# Finding the thickness of a film with (0001) faces at which Li3Sb (P6_3/mmc) reaches a target minimum direct gap

The minimum direct gap of Li3Sb (P6_3/mmc) is to reach 2.701 eV, within 0.020 eV, by a suitable choice of thickness of a film with (0001) faces. Calculations with PBE0@PBE in GPAW find it. A separate method, PBE, was used to relax the structures first. We may compute the crystal at 4.2, 8.3, 12.5 and 16.7 Å and at no other setting.

At 12.5 Å, the first run gives 2.667 eV.

This is too low, and one run cannot show which way to go, so a second run is made at 8.3 Å. It gives 2.628 eV.

That went the wrong way, so the next setting is 16.7 Å, across from the earlier runs. It yields 2.708 eV.

This matches 2.701 eV within the tolerance, which ends the search.